# Searching crystals that contain silver for a target transverse speed of sound

Using LDA in SIESTA 5.4.2, we look through 11 crystals that contain silver one by one for a transverse speed of sound of 1.69 km/s, within 0.02 km/s. We already have the mean atomic mass for all the candidates. It is given in the table below.

| candidate | structure | mean atomic mass (u) |
|---|---|---|
| AlAg | R-3m | 67.4 |
| BaAg2S2 | P-3m1 | 83.4 |
| GaInAg2Te4 | I-4 | 113.8 |
| InAgSe2 | I-42d | 95.2 |
| AgInTe2 | I-42d | 119.5 |
| AlCd2AgTe4 | I-42m | 108.8 |
| CuAg2Sn | Pmm2 | 99.5 |
| AlCd2AgS4 | I-42m | 61.0 |
| AlCd2AgSe4 | I-42m | 84.4 |
| LiAlAg2 | Heusler | 62.4 |
| NaAg2 | cubic Laves | 79.6 |

Earlier results for crystals that contain silver show that those with a higher mean atomic mass mostly have a lower transverse speed of sound, which guides the choice.

1. A first calculation, for InAgSe2, yields a transverse speed of sound of 1.53 km/s.
2. Since the value is too low, a crystal with a lower mean atomic mass comes next. That is BaAg2S2, at 83.4 u, and it yields 1.89 km/s.
3. The last two results, taken on a straight line, reach the target at a mean atomic mass of approximately 90.0 u. The candidate closest to this value is AlCd2AgSe4 (84.4 u), for which the result is 1.69 km/s.

That matches the target of 1.69 km/s, and the search stops after three runs.